Calculations with PBEsol in GPAW 26.7.0 are used to find which of 8 crystals that contain sulfur reaches an effective electron mass of 0.124 mₑ, within 0.020 mₑ. We go through the candidates one by one. Before we begin, it helps to see what is known. Earlier calculations give the following band gaps for the candidates.

```
candidate      structure  band gap (eV)
Na6ZnS4           P6_3mc            2.1
Au3PS4            Pmn2_1            0.8
BeCdSeS             Pmm2            1.5
Cd4Te2SeS             Cm            0.4
MgAg2GeS4           Ama2            0.6
Ba3PbS4            Pm-3m            1.6
Rb2TiCu2S4      P4_2/mcm            1.6
MgCd4Hg3Se4S4       P3m1            0.3
```

A trend from earlier results guides the choice. Among crystals that contain sulfur, those whose band gap is larger mostly have an effective electron mass that is larger.

1. We begin with MgCd4Hg3Se4S4. Its effective electron mass comes out as 0.049 mₑ.
2. That is too low, so next we pick a crystal with a larger band gap: MgAg2GeS4, at 0.6 eV. It gives 0.147 mₑ.
3. Drawing a straight line through the last two results, we expect the target near a band gap of 0.5 eV. The closest remaining candidate is Cd4Te2SeS at 0.4 eV, and it gives 0.057 mₑ.

The search ends here without a match. Judging by the results so far and the rule that guided the search, the wanted crystal should have a band gap between 0.4 eV and 0.6 eV. None of the untried candidates falls in that range. The closest result came from MgAg2GeS4, at 0.147 mₑ.